## Search for the pressure that gives HfPbO3 (cubic perovskite) a target volume per atom

At which pressure does HfPbO3 (cubic perovskite) have a volume per atom of 13.514 Å³? A deviation of up to 0.040 Å³ is accepted. The search uses PET-OMAD-S calculations run in UPET. Calculations can be performed at 0, 3, 6 and 12 GPa and at no other setting.

The first setting is 0 GPa. It yields 13.876 Å³. The last result was too high. It follows from physics that pressure lowers the volume per atom. The search accordingly proceeds to 3 GPa. The run gives 13.648 Å³. A straight line through the last two runs reaches the target at about 4.8 GPa. The nearest available setting is 6 GPa. It gives 13.437 Å³. The settings 3 GPa and 6 GPa are neighbours in the range. The target of 13.514 Å³ lies between their results. Neither result is within the tolerance. The closer one is 6 GPa, with 13.437 Å³. A straight line between the two results reaches the target at about 4.9 GPa.